This example shows how to search 12 single layers for an ionisation energy of 8.20 eV, to within 0.09 eV, by calculating the ionisation energy of one candidate at a time with HSE06 in VASP. Note for beginners: the structures were not relaxed with the same method. That step was done beforehand with r2SCAN+rVV10.

Earlier calculations give the band gap for every candidate, as shown here.

```
candidate	band gap (eV)
CoCl2	4.13
CrSBr	1.92
PbSb2Te4	1.13
PbBi2Te4	1.44
WTe2	1.46
SnSb2Te4	0.86
Ge2TeSe	1.27
SnO	3.39
SnSe	1.61
PtSnSe4	1.58
Ge2Bi2Se5	1.08
TiGeO3	2.74
```

Among single layers, a larger band gap has mostly gone with a higher ionisation energy in earlier results, and this helps us decide what to try next.

The search starts with SnSe, for which we obtain 4.73 eV.

We are below the target, so we go to CoCl2, whose band gap is larger at 4.13 eV. This gives 8.15 eV.

This lies within the tolerance, so we have found our crystal after two runs.